Which of 8 crystals of space group P3m1 that contain oxygen has a minimum direct gap of 2.34 eV, within 0.10 eV, is determined by calculating the minimum direct gap of one candidate at a time with HSE06 in VASP 6.6.1. The calculations used structures previously relaxed with PBE+D3(BJ).

The candidates and their known mean atomic mass are listed below.

```
candidate  mean atomic mass (u)
BaGeCO                     59.5
SrGeCO                     47.1
ScGaO3                     32.5
CeSO                       62.7
CdH2O2                     29.3
ScAlO3                     24.0
ScInO3                     41.6
YScO3                      36.4
```

Earlier results show that for crystals of space group P3m1 that contain oxygen the minimum direct gap is mostly smaller when the mean atomic mass is higher. The choice of candidates follows this trend.

1. ScGaO3 is calculated first. Its minimum direct gap is 3.32 eV.
2. With the value too high, the next choice is ScInO3, whose mean atomic mass of 41.6 u is higher. The calculation gives 2.45 eV.
3. A straight line through the last two results places the target at a mean atomic mass of about 42.8 u. Of the remaining candidates, SrGeCO comes closest, at 47.1 u, and gives 2.35 eV.

This meets the target within the tolerance, and the crystal sought is thus identified.